Using PBE in VASP, we search for the biaxial strain in the (0001) plane that gives SiC (P6_3mc) a strain normal to the plane of 0.160 %, within 0.030 %. At settings other than -1.6, -0.8, +0.8 and +1.6 %, no runs could be done.

Starting at −1.6 % gives a value of 0.316 %.

Up to this point the value was too high. It is known that a crystal that is stretched in a plane usually gets thinner across it, so the search moved to +0.8 % and obtained −0.149 %.

From a straight line through the last two runs, the target should be reached near −0.79 %. The run at −0.8 %, the nearest available setting, gives 0.155 %.

The result lies close enough to 0.160 % to count as a match, and the search stopped here.